Calculations with Stillinger-Weber in LAMMPS are used to find the pressure at which the density of ZnCd2S3 (Imm2) comes to 4.64 g/cm³, to within 0.02 g/cm³. Calculations are available only at 0, 1.5, 3 and 6 GPa.

The first run, at 1.5 GPa, gives 4.75 g/cm³.

The value obtained so far is too high. Since pressure raises the density, the next setting is 0 GPa, which gives 4.65 g/cm³. With this result inside the tolerance, the search is complete after two runs.